## Which of the crystals of space group C2/m has the density we want

Goal: find, among 12 crystals of space group C2/m, a crystal with a density of 6.64 g/cm³, within 0.30 g/cm³. We run PBE in the unnamed code on one candidate at a time.

For guidance, this is the known mean atomic mass of each candidate:

| candidate | mean atomic mass (u) |
|---|---|
| Sc2AlN3 | 26.5 |
| InAg7O4 | 77.8 |
| KTi2BiO6 | 44.0 |
| Cu5Pt | 85.5 |
| BaSrPd4Bi4 | 148.7 |
| HfSiO4 | 45.1 |
| Mn3Fe2CoPt2 | 90.7 |
| Mn2P2O7 | 25.8 |
| Nb4V2C3 | 56.6 |
| Al3Ga2 | 44.1 |
| Ga4Ni3 | 65.0 |
| NbMnGe4 | 73.1 |

Looking at earlier results for crystals of space group C2/m, we see that a higher mean atomic mass usually comes with a higher density. That tells us where to look. We begin with Sc2AlN3 and get a density of 4.18 g/cm³. This is too low. A crystal with a higher mean atomic mass is next. This is Nb4V2C3, with a mean atomic mass of 56.6 u. It gives 7.13 g/cm³. The linear estimate from the last two results says mean atomic mass should be about 51.6 u. We take HfSiO4, with 45.1 u, the closest left, and get 6.53 g/cm³. That's within the tolerance of the target, so we have found our crystal.